Which of these 13 crystals that contain barium comes to a minimum direct gap of 0.8 eV within 0.1 eV? Candidates are taken one at a time, with optB88-vdW calculations in CP2K. The crystal structures had been relaxed beforehand with PBEsol. Each candidate's mean atomic mass is already on hand and is given in the table below.

\begin{tabular}{lrr}
\hline
candidate & structure & mean atomic mass (u) \\
\hline
BaCa2As2 & P-3m1 & 73.47 \\
BaClF & P4/nmm & 63.93 \\
Ba2TaBiO6 & C2/m & 76.06 \\
BaSrTi2O6 & I4mm & 41.67 \\
Ba3ZrTi2O9 & P4mm & 49.53 \\
BaMg2As2 & P-3m1 & 67.16 \\
BaCd2As2 & P-3m1 & 102.40 \\
BaHfS3 & cubic perovskite & 82.40 \\
Ba2ZrTiO6 & P4/mmm & 50.97 \\
BaHfS3 & P4mm & 82.40 \\
Ba2ZrTiO6 & Fm-3m & 50.97 \\
BaCu2Se2 & I4/mmm & 84.47 \\
Ba10Br4N5Cl & R-3m & 89.92 \\
\hline
\end{tabular}

As a guide: in earlier results for crystals that contain barium, a higher mean atomic mass usually came with a smaller minimum direct gap.

Starting with Ba2TaBiO6: 2.6 eV. As the result is above the target, the next candidate should have a higher mean atomic mass. BaCd2As2, at 102.40 u, comes out at 0.3 eV. A straight line through the last two results puts the target at a mean atomic mass of about 96.67 u. Of those left, Ba10Br4N5Cl (89.92 u) is nearest, and it gives 1.2 eV. No match found over three runs. The search rule, taken with the results to date, points to a mean atomic mass between 89.92 u and 102.40 u for the crystal we are after. None of the candidates not yet tried lies in that interval. The closest was Ba10Br4N5Cl, at 1.2 eV.